Among 12 crystals that contain indium, we want one whose minimum direct gap comes to 1.967 eV, within 0.070 eV. The calculations use LAK in VASP, one candidate at a time. The table below lists the volume per atom for each candidate, taken from earlier calculations.

```
candidate          volume per atom (Å³)
Al3Ga2InN6 (P31m)                 11.77
In2AsP (P-4m2)                    28.23
InAlN2 (R3m)                      13.25
Ga2In3As5 (I-4m2)                 27.51
GaInAsP (P-4m2)                   25.29
ScInN2 (P3m1)                     15.47
In3As2P (P3m1)                    28.86
Ga4InP5 (I-4m2)                   22.08
AlGaIn4N6 (P3)                    14.34
In2CuPSe2 (I-4m2)                 26.19
AlIn2BN4 (Cm)                     11.86
Zn3AlInO6 (R3m)                   11.81
```

Earlier results tell us something useful about crystals that contain indium: when the volume per atom is larger, the minimum direct gap is mostly smaller. This guides which candidate we pick.

The first candidate is In2AsP, which gives 0.761 eV.

We are below the target, which points to a smaller volume per atom. The next candidate is ScInN2, with a volume per atom of 15.47 Å³, and it gives 1.968 eV.

This crystal matches the target of 1.967 eV, so we are done after two runs.